Which strain along [100] under uniaxial stress brings the effective hole mass of HfSi2GeO8 (Pmmm) to 1.677 mₑ within 0.004 mₑ? Runs with PBE in VASP answer this. We can only run the calculations at 0, +1.2, +2.4 and +3.6 %.

Starting at 0 % yields 1.766 mₑ. The first run used an end setting and gave a value that was too high. Only settings on one side remain. The next is +2.4 %, which gives 1.691 mₑ. That is closer, but not there yet. Going further, to +3.6 %, gives 1.669 mₑ. Neighbouring settings +2.4 % and +3.6 % bracket the target of 1.677 mₑ. Neither result is close enough. The nearer one is +3.6 %, with 1.669 mₑ. A straight line between them meets the target at about +3.2 %.